Which of 12 crystals that contain oxygen has a Debye temperature of 296 K, within 10 K? The Debye temperature is calculated with SevenNet-l3i5 in SevenNet, one candidate at a time. The volume per atom of every candidate is known from previous calculations and is tabulated as follows.

| candidate | volume per atom (Å³) |
|---|---|
| ScFeBi2O6 (R3) | 13.447 |
| GaIrO4 (I4_1md) | 10.729 |
| LaTiBiO6 (P312) | 14.743 |
| Zr2SO3 (Pmn2_1) | 12.338 |
| RbK3Ta4O12 (C2) | 16.561 |
| ZrHfSn2O8 (Pm) | 12.182 |
| Sc2AlGaO6 (P-6m2) | 10.966 |
| Sr4Sb2O (I4/mmm) | 31.097 |
| YScAl2O6 (R3) | 10.904 |
| SiGeSn2O8 (Cmm2) | 10.650 |
| BaSiO3 (cubic perovskite) | 11.310 |
| HfTa3O8 (C2/m) | 12.225 |

Previous calculations on crystals that contain oxygen show a tendency for the Debye temperature to be lower when the volume per atom is larger, and this informs the selection. First, Sc2AlGaO6 is calculated, giving 670 K. This is too high, so a crystal with a larger volume per atom is taken next: Sr4Sb2O, whose volume per atom is 31.097 Å³. It gives 210 K. The result falls short of the target, so the search turns to a smaller volume per atom. With RbK3Ta4O12, whose volume per atom is 16.561 Å³, the value is 290 K. With the target at 296 K, this result is close enough, and the search concludes with this crystal.